I sought the biaxial strain in the (001) plane at which the strain normal to the plane of Pt3IrSi4 (Pm) reaches 2.7 % within 0.3 %, using PBE calculations in CP2K. Calculations can be carried out only at the following settings: -3, -1.5, +1.5 and +3 %.

The initial calculation at -1.5 % resulted in 1.4 %. It is known that a crystal that is stretched in a plane usually gets thinner across it. As my value so far was too low, I moved to -3 %, where the calculation gave 2.8 %. The result agrees with the target within the tolerance, and the search was complete after two runs.